The question is at which biaxial strain in the (100) plane the band gap of SiGeN2O (P2_1) reaches 3.55 eV, within 0.02 eV. I answered it with PBE calculations in CP2K 2026.2. The set of possible settings is fixed: -0.75, 0, +0.75 and +1.5 %.

The first run, at 0 %, gives 3.66 eV.

The value is above the target. With a single point the direction is unknown, so I tried +0.75 % next, which gives 3.56 eV. That result is within the tolerance of the target, which ends the search.